Among 11 crystals that contain barium, I look for one with a volume per atom of 91.00 Å³, within 0.80 Å³, calculating one candidate at a time with PBEsol in VASP 6.6.1. For each candidate, the mean atomic mass is already known. The table gives it.

| candidate | structure | mean atomic mass (u) |
|---|---|---|
| BaGa2SnO6 | P4/mmm | 49 |
| Ba3WSe6 | Fm-3m | 107 |
| Cs3Ba | Fm-3m | 134 |
| Ba2ZnTeO6 | Fm-3m | 56 |
| BaNa3LuSe4 | P-43m | 77 |
| BaSrHfSnO6 | P4/mmm | 62 |
| BaLiCuO2 | Imma | 48 |
| BaCaWMoO8 | I-4 | 49 |
| BaZn2Si2 | I4/mmm | 65 |
| BaSr5H3N3 | P31m | 52 |
| BaScSiH | P-6m2 | 53 |

The choice follows a trend from earlier results for crystals that contain barium: a higher mean atomic mass mostly comes with a larger volume per atom.

1. My first calculation is for BaScSiH and gives 21.83 Å³.
2. The value is too low. Next is Cs3Ba, with a higher mean atomic mass of 134 u, and it gives 90.76 Å³.

This meets the target 91.00 Å³ within the tolerance, and the search ends with this crystal.